# Which of the crystals that contain selenium has the wanted maximum zone-centre phonon frequency without LO shift

Using PET-OMat-S+D3(BJ) in UPET 0.3.1, we calculate the maximum zone-centre phonon frequency without LO shift of candidates from a set of 13 crystals that contain selenium, one at a time, until one lies within 9.00 cm⁻¹ of 459.19 cm⁻¹.

Before starting, here is the mean atomic mass of every candidate, taken as known.

| candidate | structure | mean atomic mass (u) |
|---|---|---|
| Hf2Sn2Se5S3 | Cm | 90.45 |
| Zn3HgSeS3 | P3m1 | 71.49 |
| Hf3Se5S | Cm | 106.93 |
| Zn2SiGeSe6 | R3 | 70.53 |
| BaBeSe2 | P3m1 | 76.07 |
| ZrSnSe2S2 | P3m1 | 72.00 |
| Cs2Cd3As2Se | P6/mmm | 103.98 |
| GaIn3Se4 | Cm | 91.26 |
| GaIn3Se2S2 | P3m1 | 79.53 |
| Al6Se5S | Cm | 49.07 |
| GaIn3Te2Se2 | Cm | 103.42 |
| Ga4Te2SeS | P3m1 | 80.64 |
| Y4Sb2Se3 | P-43m | 92.90 |

Earlier results for crystals that contain selenium show that those with a higher mean atomic mass mostly have a lower maximum zone-centre phonon frequency without LO shift. We use this to guide the choice.

We start with Zn2SiGeSe6, which gives 349.82 cm⁻¹. To bring the result up, we choose Al6Se5S, whose mean atomic mass of 49.07 u is lower. Its result is 461.09 cm⁻¹. This is the one we were looking for, found after two runs.